Which pressure gives PbS (CsCl type) a lattice parameter a of 3.6227 Å, within 0.0050 Å? Runs with HSE06 in the unnamed code settle it. No setting other than 0, 1.5, 3 and 6 GPa can be run.

We start at 3 GPa and obtain 3.5722 Å. So far the result is too low, and pressure usually shortens the lattice parameters. The search therefore moves to 1.5 GPa and obtains 3.5978 Å. From a straight line through the last two points, the target lies at about 0.0 GPa. At 0 GPa, the nearest available setting, the run gives 3.6249 Å. That meets the target 3.6227 Å within the tolerance. Search complete after three runs.